The aim was to find the strain along [0001] under uniaxial stress that brings the uniaxial stress of InAu4Bi (R3) to 1.089 GPa, within 0.200 GPa. I calculated it with LDA in SIESTA 5.4.2. My runs can be set up at -3, -1.5, +1.5 and +3 % and nowhere else.

I started at -3 %, which gives -2.869 GPa. The current value is too low. From physics, more stretching needs more tensile stress. The next setting is therefore -1.5 %, and there the value is -1.204 GPa. A straight line through the two latest runs points to about +0.6 %. The nearest available setting is +1.5 %, where I obtained 1.191 GPa. This is within the tolerance, so I ended the search here.

The table below records every run, in the order in which I performed them.

<table>
<tr><th>strain (%)</th><th>uniaxial stress (GPa)</th></tr>
<tr><td>-3</td><td>-2.869</td></tr>
<tr><td>-1.5</td><td>-1.204</td></tr>
<tr><td>1.5</td><td>1.191</td></tr>
</table>